We look for a crystal with an ionisation energy of 5.26 eV, within 0.10 eV, among 11 films with (100) faces, calculating one candidate after another with r2SCAN in the unnamed plane-wave code.

Previous calculations supply the mean nearest-neighbour distance of all the candidates, gathered in the table below.

| candidate | crystal structure | film | mean nearest-neighbour distance (Å) |
|---|---|---|---|
| ZnCd2S3(100) | C2 | 12.0 Å | 2.3835 |
| HfGeO4(100) | Cmmm | 9.9 Å | 1.8977 |
| CeO2(100) | I4_1/amd | 8.5 Å | 2.1486 |
| HgSO4(100) | Pmn2_1 | 13.1 Å | 1.6098 |
| CaLi2SiO4(100) | I-42m | 12.6 Å | 1.7905 |
| Mg5Zn2O7(100) | C2/m | 9.4 Å | 2.0356 |
| Al2CuAgTe4(100) | I-42m | 6.1 Å | 2.5253 |
| SrCaTi2O6(100) | I-42m | 10.9 Å | 1.9769 |
| AlIn2SbP2(100) | Imm2 | 10.5 Å | 2.5030 |
| Mg2Zn2HgSe5(100) | I-4m2 | 8.3 Å | 2.4669 |
| ZnGeO3(100) | Pnma | 10.1 Å | 1.8723 |

Previous results for films with (100) faces suggest a useful rule: where the mean nearest-neighbour distance is larger, the ionisation energy is mostly lower. The search makes use of this.

We start with SrCaTi2O6(100), which gives 6.52 eV.

Since the value is above the target, a crystal with a larger mean nearest-neighbour distance comes next. ZnCd2S3(100), whose mean nearest-neighbour distance is 2.3835 Å, yields 6.29 eV.

Too high, so we turn to a larger mean nearest-neighbour distance, choosing Al2CuAgTe4(100) (2.5253 Å), which gives 5.26 eV.

That settles it: this is the crystal that meets the target of 5.26 eV.